Target lattice parameter c of CoSn (P6/mmm): scan over share of Co replaced by Ir

The task was to find the share of Co replaced by Ir at which the lattice parameter c of CoSn (P6/mmm) reached 4.328 Å, within 0.008 Å. This was answered with calculations using LAK in VASP 6.6.1. Runs were limited to 0, 33.3, 66.7 and 100 %, and the answer was sought among these settings only.

We started at 0 %, which gave 4.254 Å. The first result, obtained at the end of the available range, was too low. Only one direction was left to search, and 66.7 % was tried next. It gave 4.350 Å. Because the runs at 0 % and 66.7 % lay on either side of the target, the calculation was repeated at 33.3 %, between them, giving 4.312 Å. The search ended without a match. Between 33.3 % and 66.7 %, which are neighbours among the available settings, the result crossed 4.328 Å, yet neither value was close enough. Of the two, 33.3 % was closer with 4.312 Å. Interpolating linearly gave an estimate of about 47 %.